**Biaxial strain in its plane required for a target mean nearest-neighbour distance in Hf2TaSe6 (single layer)**

To find the biaxial strain in its plane giving Hf2TaSe6 (single layer) a mean nearest-neighbour distance of 2.656 Å (tolerance 0.001 Å), a series of MACE-MPA-0 calculations was run in MACE. Calculations are available only at the following settings: 0, +0.8, +1.6 and +3.2 %.

The search starts at 0 %, with a result of 2.645 Å.

The last value is too low. Because stretching a crystal usually moves its atoms apart, the search moves to +1.6 %. The result there is 2.656 Å.

This meets the target of 2.656 Å within the tolerance, and the search stops here.